I sought the pressure at which the mean nearest-neighbour distance of Zr2HfSiC4 (P3m1) reaches 2.060 Å within 0.002 Å, using HSE06 calculations in VASP 6.6.1. Calculations can be carried out only at the following settings: 0, 2.5, 5 and 10 GPa.

I started the search at 0 GPa, which gave 2.069 Å. Given that pressure usually brings the atoms closer together, and that the value so far was too high, the appropriate next setting was 5 GPa. At this setting I found 2.050 Å.

The last two runs, joined by a straight line, point to about 2.4 GPa. At 2.5 GPa, the closest available setting, I obtained 2.060 Å. The result agrees with the target within the tolerance, and the search was complete after three runs.

The complete sequence of runs described above is listed in the following table.

| pressure (GPa) | mean nearest-neighbour distance (Å) |
|---|---|
| 0 | 2.069 |
| 5 | 2.050 |
| 2.5 | 2.060 |